Target: a volume per atom of 20.223 Å³, within 0.600 Å³, among 14 crystals of space group Pm. Each candidate is calculated separately with PBEsol in VASP. Known mean atomic mass of the candidates:

| candidate | mean atomic mass (u) |
|---|---|
| CoNi2AgGe4 | 71.84 |
| Pt4SiGe3 | 128.29 |
| In4As3P | 89.38 |
| Mg3CdCu4O8 | 35.47 |
| Si5Ge11 | 58.71 |
| Si3C | 24.07 |
| WPbO5 | 67.29 |
| Ti3Co2Pt2Si | 84.96 |
| Ni3PtSi4 | 60.44 |
| Rb2TaNbO6 | 54.08 |
| CrOsSb3As | 113.74 |
| LiAgH2O2 | 24.80 |
| Al2Ga2AsN3 | 38.79 |
| GaTlTeSe | 120.17 |

The selection uses a trend seen in earlier results for crystals of space group Pm: a higher mean atomic mass mostly comes with a larger volume per atom.

Run 1: WPbO5, volume per atom 13.880 Å³.

The value is below the target. The next candidate, CrOsSb3As, has a higher mean atomic mass (113.74 u) and gives 20.171 Å³.

The target of 20.223 Å³ is met by CrOsSb3As, at 20.171 Å³. Total: two runs.